Objective: find the biaxial strain in the (0001) plane at which the mean nearest-neighbour distance of Hf3P2S3 (P-62m) reaches 2.5272 Å, within 0.0060 Å. Method: PBE calculations in VASP 6.6.1. Calculations can be carried out for -4.5, -3, -1.5 and 0 % only, and at no other setting.

Starting at −3 %, the calculation gives 2.5100 Å. The current value is too low. Since stretching a crystal usually moves its atoms apart, the next run uses −1.5 %. It gives 2.5381 Å. The results for the adjacent settings −3 % and −1.5 % enclose 2.5272 Å, yet each lies outside the tolerance. The closest result belongs to −1.5 % and amounts to 2.5381 Å. Joining the two results by a straight line gives an estimate of about −2.1 % for the target.